The aim is to find the biaxial strain in the (001) plane at which the mean nearest-neighbour distance of CdGeP2 (I-42d) equals 2.405 Å to within 0.001 Å. Calculations were performed with PBEsol in CP2K 2026.2. Within this data set, the setting takes the values -1, -0.5, 0, +0.5 and +1 % only.

The initial calculation at +0.5 % yields 2.412 Å.

Because stretching a crystal usually moves its atoms apart and the present value is too high, setting 0 % was taken next. It gave 2.408 Å.

From a straight line through the previous two runs, the target is expected at about -0.38 %. The next run was therefore made at -0.5 % and gives 2.405 Å.

The deviation from the target of 2.405 Å is within the tolerance, and the search ends after three runs.